Target volume per atom of Mg2CdAsP (Pmm2) reached through the strain along [010] under uniaxial stress

At which strain along [010] under uniaxial stress does the volume per atom of Mg2CdAsP (Pmm2) come to 20.01 Å³, within 0.02 Å³? This is determined with PET-OMAD-S in UPET. Calculations are available for -3.6, -2.4, -1.2 and 0 % only.

Starting at 0 %, a value of 20.34 Å³ is obtained. The result is too high, and stretching a crystal usually gives it more volume. The next setting is therefore -1.2 %, for which 20.21 Å³ is obtained. Linear estimation from the last two results gives about -3.0 %. At -3.6 %, the nearest setting available, 19.96 Å³ is obtained. Between -3.6 % and -1.2 % the target must be crossed, so -2.4 % is calculated next and gives 20.08 Å³. Neither -3.6 % nor -2.4 %, adjacent among the available settings, gives a result within the tolerance, although the target of 20.01 Å³ lies between them. The closest result, 19.96 Å³, is obtained for -3.6 %. The target would be reached at about -3.1 % on a linear estimate.